The aim is to find the pressure at which LiAl2Ni (Heusler) has a density of 4.16 g/cm³, within 0.01 g/cm³. Each run is a PBE calculation in Quantum ESPRESSO 7.5. The available settings are 0, 2, 4 and 8 GPa, and no others can be run.

At 0 GPa, the first value is 3.89 g/cm³. So far the result is too low. It is known that pressure raises the density. This points to 2 GPa as the next setting, which gives 3.96 g/cm³. Drawing a straight line through the last two results puts the target near 7.7 GPa. The next run is at 8 GPa, the nearest setting available, and gives 4.16 g/cm³. This is within the tolerance. The search is complete.

The following table gives each run in sequence, from first to last.

<table>
<tr><th>pressure (GPa)</th><th>density (g/cm³)</th></tr>
<tr><td>0</td><td>3.89</td></tr>
<tr><td>2</td><td>3.96</td></tr>
<tr><td>8</td><td>4.16</td></tr>
</table>